SrCu2O3 (Cmmm): the pressure needed for a target density

For SrCu2O3 (Cmmm), the pressure is sought that brings the density to 5.42 g/cm³, within 0.01 g/cm³, using PET-OMat-S calculations in UPET. Only the settings 0, 1.5, 3 and 4.5 GPa can be computed.

Run one, at 0 GPa: 5.32 g/cm³. The current value is too low, and pressure raises the density. This points to 1.5 GPa as the next setting. It gives 5.42 g/cm³. The value falls within the tolerance, and no further runs are needed.